# Finding the pressure that gives NaTaN2 (R-3m) a chosen mean nearest-neighbour distance

The aim here is to find the pressure at which NaTaN2 (R-3m) has a mean nearest-neighbour distance of 2.2012 Å, within 0.0020 Å. The mean nearest-neighbour distance was calculated with MACE-MPA-0 in MACE 0.3.16. Runs could be performed only at 0, 2.5, 5, 7.5 and 10 GPa.

The first run, at 0 GPa, gives 2.2296 Å.

Our value is too high. We know that pressure usually brings the atoms closer together, so the next setting to try is 2.5 GPa, and it yields 2.2172 Å.

The linear estimate based on the last two runs is about 5.7 GPa. At 5 GPa, the nearest setting available, the result is 2.2055 Å.

This moved toward the target but fell short of it. Going further, to 7.5 GPa, gives 2.1948 Å.

Settings 5 GPa and 7.5 GPa are adjacent, and their results enclose the target of 2.2012 Å. Neither is close enough, however. The best available choice is 5 GPa, which gives 2.2055 Å. Drawing a straight line between the two results, one would expect the target near 6.0 GPa.